## Si3P4 (P6_3/m): finding the pressure that gives the wanted density

This search looks for the pressure giving Si3P4 (P6_3/m) a density of 2.299 g/cm³, with a tolerance of 0.005 g/cm³. Each run is a PET-OMat-S calculation in UPET 0.3.1. Runs can only be done at 0, 1, 2, 3 and 4 GPa. Nothing in between is available.

At 0 GPa the calculation returns 2.268 g/cm³. Because pressure raises the density, and the current value is too low, 1 GPa is the setting to try next. It gives 2.296 g/cm³. That is within the tolerance of the target, so the search stops here after two runs.